## Finding the right biaxial strain in the (0001) plane for a chosen band gap in ScGaN2 (P3m1)

For ScGaN2 (P3m1), the aim is a band gap of 2.135 eV, within 0.040 eV. The question is what biaxial strain in the (0001) plane gets there, and PBE calculations in SIESTA 5.4.2 answer it. Structural relaxation was done beforehand, with PBEsol. Runs are possible at -2, -1, 0, +1 and +2 %, and at no other settings.

At 0 %, the starting point, the result is 2.243 eV.

This lies above the target. A second run at +1 % is needed to find the direction, and it gives 2.061 eV. The two neighbouring settings 0 % and +1 % straddle the target of 2.135 eV, but neither result is close enough to count. The smaller miss belongs to +1 %, with 2.061 eV. Joining the two results with a straight line puts the target at about +0.6 %.